Matching a required band gap within a set of crystals that contain gallium

This record covers a search among 9 crystals that contain gallium for a band gap of 3.628 eV within 0.070 eV. The band gap of each candidate was calculated individually, using r2SCAN in GPAW. Structural relaxation had been done separately, with PBEsol. Known values of the mean atomic mass for the candidates are tabulated below.

```
candidate,structure,mean atomic mass (u)
Ga6AsP5,P3m1,54.0
ScGaPd2,Heusler,81.9
Sr2TaGaO6,P4/mcc,52.2
AlGa7As8,P3m1,69.7
Ga2SbAs,P3m1,84.0
AlGa3As2P2,P3m1,56.0
Ga3AsP2,Imm2,57.7
Al2GaIn3P6,P3m1,54.5
AlGa2As2P,P1,57.9
```

Among crystals that contain gallium, earlier data showed mean atomic mass and band gap mostly moving in opposite directions: a higher mean atomic mass usually meant a smaller band gap. Candidates were picked accordingly.

The search started with AlGa2As2P, which gave 1.728 eV. Since the value fell short of the target, Ga6AsP5 was chosen for its lower mean atomic mass of 54.0 u. The result was 1.627 eV. Against expectation from the mean atomic mass, the result for Ga6AsP5 moved away from the target. The search was continued. To bring the value up, a lower mean atomic mass was needed. Sr2TaGaO6, at 52.2 u, was calculated and returned 3.674 eV. The requirement was met, and no further crystals were examined.